Which biaxial strain in the (010) plane brings the maximum zone-centre phonon frequency without LO shift of TaAlO4 (Pbcn) to 800.7 cm⁻¹, within 2.0 cm⁻¹? Calculations with MACE-MPA-0 in MACE can answer this. It should be said that the calculations are restricted to -1.6, -0.8, 0, +0.8 and +1.6 %.

At 0 %, the calculation gives 812.9 cm⁻¹.

Too high, but with only one run the direction is unknown. A run at -1.6 % gave 839.2 cm⁻¹.

Drawing a straight line through the two most recent points puts the target near +0.74 %, so the next run is at +0.8 %, the closest setting available, and it yields 800.9 cm⁻¹.

This lies within the tolerance, so the search ends here.